Consider 11 sheets that contain tin. Using r2SCAN in the unnamed plane-wave code, we calculate the band gap candidate by candidate until one reaches 0.458 eV within 0.040 eV. For each candidate, the mean nearest-neighbour distance has been calculated before, and we gather these values in the table below.

```
candidate   mean nearest-neighbour distance (Å)
ZrSnTe4                                    2.92
TaSnTe4                                    2.83
SiSnSe3S                                   2.46
Zr3SnS8                                    2.57
CdGeSn2O4                                  2.08
TaSnSe4                                    2.62
TaSnS4                                     2.49
Sc2SnTe4                                   2.96
SiSn3Se4S4                                 2.50
In2SnTe4                                   2.98
Sn2PNCl2                                   2.23
```

Earlier results for sheets that contain tin show that mean nearest-neighbour distance and band gap mostly move in opposite directions, so that a larger mean nearest-neighbour distance tends to go with a smaller value of band gap. We use this to guide the choice among the candidates. First we calculate Sn2PNCl2 and obtain a band gap of 0.959 eV. Since the result is too high, we choose SiSn3Se4S4, whose mean nearest-neighbour distance of 2.50 Å is larger. The calculation gives 1.009 eV. Contrary to our rule of thumb, SiSn3Se4S4 takes us further from the target. Clearly the mean nearest-neighbour distance does not decide everything, and the search goes on. Since the result is too high, we choose TaSnTe4, whose mean nearest-neighbour distance of 2.83 Å is larger. The calculation gives 0.000 eV. A straight line through the last two results puts the target at a mean nearest-neighbour distance of about 2.68 Å. Of the candidates left, TaSnSe4 comes nearest with 2.62 Å, and it gives 0.000 eV. The value lies below the target, so the next candidate should have a smaller mean nearest-neighbour distance. We take Zr3SnS8, with 2.57 Å, and obtain 0.449 eV. With this result the search ends, since the crystal matches the target of 0.458 eV.